### Tuning the density of BaSn5 (P6/mmm) by share of Sn replaced by Ga

Which share of Sn replaced by Ga gives BaSn5 (P6/mmm) a density of 7.000 g/cm³, within 0.040 g/cm³? This is determined with PBEsol in GPAW 26.7.0. The settings open to calculation are 0, 20, 60, 80 and 100 %, and no others.

The first run, at 60 %, gives 6.500 g/cm³. Too low, with no direction known from one run. A second run at 80 % yields 6.305 g/cm³. The last two runs, joined by a straight line, put the target at about 9 %. The run at 0 %, nearest available, gives 6.979 g/cm³. This meets the target within the tolerance. The search ends after three runs.